## Matching a target elastic constant C11 among crystals that contain gallium

The search covers 10 crystals that contain gallium. The goal is an elastic constant C11 of 89.3 GPa, within 10.0 GPa. Each candidate is calculated in turn with PBE in the unnamed plane-wave code.

For each candidate, the volume per atom is already known from earlier calculations. The values follow.

| candidate | volume per atom (Å³) |
|---|---|
| GaAlSb2 (P-4m2) | 30.07 |
| ScGa5N6 (P3m1) | 12.23 |
| YGaIn2O6 (R3) | 12.70 |
| AlGaTeO6 (P-42_1m) | 10.40 |
| AlGaIn2S6 (R3) | 20.43 |
| GaPb2SbO6 (P4/mmm) | 13.02 |
| GaN (wurtzite) | 11.76 |
| GaCd2CuS4 (I-42m) | 22.41 |
| GaInSb2 (R3m) | 33.32 |
| Ga2O3 (R-3) | 10.55 |

Among crystals that contain gallium, those with a larger volume per atom mostly have a lower elastic constant C11. Earlier results show this. The search uses it.

AlGaTeO6 goes first and gives 255.2 GPa.

The value is too high. So the next pick is GaCd2CuS4, whose volume per atom is larger, at 22.41 Å³. It gives 79.4 GPa.

This is the crystal that was sought. The search ends.